# Search over thickness of a film with (010) faces for a prescribed ionisation energy of AlGa2InP4 (Cm)

Target: ionisation energy of AlGa2InP4 (Cm) equal to 5.81 eV, tolerance 0.02 eV. Variable: thickness of a film with (010) faces. Method: PBEsol. Program: CP2K. Prior to these calculations, all structures were relaxed with r2SCAN. Runs are available only at the following settings: 3.9, 5.9, 7.8 and 9.8 Å.

Starting at 3.9 Å, the result is 5.93 eV.
First run: boundary setting, value too high. Consequently only one direction is open. The next run, with 7.8 Å, returns 5.69 eV.
Bracket: 3.9 Å to 7.8 Å. Next setting: 5.9 Å. Result: 5.81 eV.
The result agrees with the target of 5.81 eV within the tolerance. The search is complete after three runs.